Which of the crystals of space group I-4m2 has the wanted maximum zone-centre phonon frequency without LO shift

Calculations with SevenNet-l3i5 in SevenNet are used, one candidate at a time, to find which of 13 crystals of space group I-4m2 reaches a maximum zone-centre phonon frequency without LO shift of 395.89 cm⁻¹, allowing 30.00 cm⁻¹. Earlier calculations have already provided the volume per atom of every candidate, summarised in the table that follows.

| candidate | volume per atom (Å³) |
|---|---|
| NbBiO4 | 16.289 |
| ScNbO4 | 13.668 |
| Zr2HfTiN4 | 11.535 |
| NbAlSiGeO8 | 10.502 |
| ZrSi2SnO8 | 11.177 |
| VCoB2 | 8.477 |
| ZrTiO4 | 13.314 |
| HfCoNiSi2 | 13.501 |
| ZrHf2TiN4 | 11.416 |
| Co2PtIr | 13.038 |
| AlCuPt2 | 14.412 |
| AlGa4SbAs4 | 24.886 |
| Zr2HfNbN4 | 11.793 |

For crystals of space group I-4m2, earlier calculations indicate that where the volume per atom is larger, the maximum zone-centre phonon frequency without LO shift is mostly lower. This trend steers the search.

1. First to be calculated is ZrTiO4, which comes out at 637.23 cm⁻¹.
2. As the result is too high, the search moves to a larger volume per atom and takes AlGa4SbAs4 (24.886 Å³), which comes out at 339.77 cm⁻¹.
3. That is too low, so a crystal with a smaller volume per atom is chosen next: NbBiO4, whose volume per atom is 16.289 Å³. It gives 624.94 cm⁻¹.

After three runs, the closest result remains that of AlGa4SbAs4, at 339.77 cm⁻¹. The search rule and the values obtained so far indicate that the wanted crystal has a volume per atom between 16.289 Å³ and 24.886 Å³, and as no untried candidate lies in that range, the search ends without a match.